The question is at which pressure the density of C11F7 (C2/m) reaches 1.942 g/cm³, within 0.030 g/cm³. I answered it with HSE06+D3 calculations in VASP. I can only run it at 0, 2, 4 and 8 GPa.

Starting at 4 GPa, I got 2.294 g/cm³. Right now the value is too high. Since pressure raises the density, I moved to 2 GPa. The value there is 2.160 g/cm³.

From the last two runs, a linear estimate gives about -1.3 GPa. The closest available choice is 0 GPa. The result there is 1.933 g/cm³. That is close enough to the target of 1.942 g/cm³, and I stopped there.